### Finding the strain along [0001] under uniaxial stress that gives ScAl2BiO6 (R3) its target volume per atom

The question for ScAl2BiO6 (R3) is at which strain along [0001] under uniaxial stress its volume per atom reaches 10.79 Å³, within 0.01 Å³. We answer it with PBE calculations in VASP. For this study, runs are limited to -1.6, -0.8, 0, +0.8 and +1.6 %, with nothing in between.

Our first run is at 0 %. It comes out at 10.73 Å³. So far the result is too low. We know that stretching a crystal usually gives it more volume, so that points to +0.8 % as the next setting. It gives 10.79 Å³. The search ends here, since this is within the tolerance. Total: two runs.